The aim is to find the share of Se replaced by S at which GaSb3Te2Se4 (Cm) has a density of 5.67 g/cm³, to within 0.03 g/cm³. Runs are made with vdW-DF-C09 in SIESTA 5.4.2. The available settings are 0, 25, 50, 75 and 100 %. Runs at other values are not possible.

Starting at 25 %, the value comes out as 5.94 g/cm³. The value is above the target. With a single point the direction is not yet known, so we try 50 % next and get 5.73 g/cm³.

Not far enough yet. The next setting, 75 %, lies further in the same direction and gives 5.59 g/cm³. The search ends without a match. The target 5.67 g/cm³ lies between the results for 50 % and 75 %, which are neighbouring settings, but neither result is within the tolerance. The closer one is 50 %, with 5.73 g/cm³. A straight line between the two results reaches the target at about 61 %.

The following table sets out each of these runs in the order in which it was made.

```
share replaced (%)  density (g/cm³)
25                             5.94
50                             5.73
75                             5.59
```